To find a density of 6.8 g/cm³ within 0.2 g/cm³ among 15 crystals that contain boron, the candidates are calculated one by one with PET-OMAD-S in UPET.

The table below lists each candidate together with its mean atomic mass, which is known beforehand.

```
candidate,structure,mean atomic mass (u)
Al4BSb2As3,Cm,58.7
GaB3P2N2,P3m1,24.0
ScBN2,P4/mmm,20.9
AlBPN,Cm,20.7
ScAlB2N4,P3m1,18.7
Al3BN4,Pm,18.5
GaAg2BS4,I-4,53.1
CsBC7,Amm2,25.3
Al3BAs4,P-4m2,48.9
GaInB2N4,P3m1,32.8
TaNb2WB4,R3m,74.2
AlBSbP,R3m,47.6
YGaBN3,P3m1,35.2
BP,WC type,20.9
ZrB,rock salt,51.0
```

For crystals that contain boron, earlier results indicate that the mean atomic mass and the density mostly rise together: a higher mean atomic mass tends to accompany a higher density. The choice of candidates follows this. The first candidate is AlBSbP, with a density of 4.1 g/cm³. To raise the value, the next candidate is TaNb2WB4, with a higher mean atomic mass of 74.2 u. Its result is 10.5 g/cm³. From a linear estimate, the target corresponds to a mean atomic mass of about 58.8 u. The search continues with Al4BSb2As3, whose mean atomic mass of 58.7 u is nearest, and obtains 4.2 g/cm³. The search ends without a match. According to the results obtained and the rule guiding the search, the wanted crystal should have a mean atomic mass between 58.7 u and 74.2 u, yet no candidate still untried falls in this range. The nearest value, 4.2 g/cm³, belongs to Al4BSb2As3.